Screening crystals that contain tellurium for a target Fermi velocity

Goal: a Fermi velocity of 2.000 ×10⁵ m/s, within 0.100 ×10⁵ m/s, among 10 crystals that contain tellurium. Method PBEsol, program Quantum ESPRESSO, one crystal per run. Crystal structures were relaxed with PBE before these calculations. Mean atomic mass of each candidate, already known:

| candidate | structure | mean atomic mass (u) |
|---|---|---|
| MnCrTe2 | R3m | 90.5 |
| TiTe | NiAs type | 87.7 |
| CrNiTe2 | R3m | 91.5 |
| CrCdTe2 | R3m | 104.9 |
| MnTe | NiAs type | 91.3 |
| CdTe | rock salt | 120.0 |
| ZrTe | WC type | 109.4 |
| HgPbTeSe | R3m | 153.6 |
| Hg2TeS | P4/mmm | 140.2 |
| Hg2TeSe | R-3m | 151.9 |

Among crystals that contain tellurium, those with a higher mean atomic mass have mostly had a higher Fermi velocity in earlier results, so the search uses mean atomic mass as a guide.

1. Run 1, CdTe: Fermi velocity 5.504 ×10⁵ m/s.
2. Above target, so lower mean atomic mass next: TiTe, mean atomic mass 87.7 u, gives 2.032 ×10⁵ m/s.

That meets the target of 2.000 ×10⁵ m/s, so this crystal is the one looked for. Stopped after two runs.